## Crystals of three elements screened by band gap

The target was a band gap of 1.6 eV, within 0.1 eV, among 13 crystals of three elements. Each candidate was calculated separately with B3LYP in PySCF 2.15.1. The crystal structures had been relaxed beforehand with PBEsol. For all candidates, the mean atomic mass had been known in advance:

| candidate | mean atomic mass (u) |
|---|---|
| GaAlP2 (P-4m2) | 39.66 |
| B4SbP3 (P-43m) | 32.24 |
| Cd2AsCl (P3m1) | 83.80 |
| SnPbO3 (Amm2) | 74.78 |
| GaAlSb2 (P3m1) | 85.06 |
| CaZn2As2 (P-3m1) | 64.14 |
| ScInN2 (P-4m2) | 46.95 |
| ZnCdSe2 (P3m1) | 83.93 |
| Al3SbAs2 (P3m1) | 58.76 |
| SnSb2Te4 (I-4m2) | 124.66 |
| Zn2TeSe (P-4m2) | 84.33 |
| Cd2TeSe (R3m) | 107.85 |
| LiSbS2 (P-3m1) | 48.21 |

In earlier results for crystals of three elements, those with a higher mean atomic mass had mostly shown a smaller band gap. The candidates were selected on this basis. The first candidate, Cd2AsCl, gave a band gap of 0.0 eV. This was too low, so a crystal with a lower mean atomic mass came next: GaAlP2, with 39.66 u. It gave 3.0 eV. A straight line through the last two results put the target at a mean atomic mass of about 60.26 u. Of the remaining candidates, Al3SbAs2 (58.76 u) came nearest and gave 2.0 eV. From the last two results, a straight line gave a mean atomic mass of roughly 66.40 u for the target. CaZn2As2, with 64.14 u, was nearest among those left and gave 1.5 eV. This crystal met the tolerance, and the search stopped after four runs.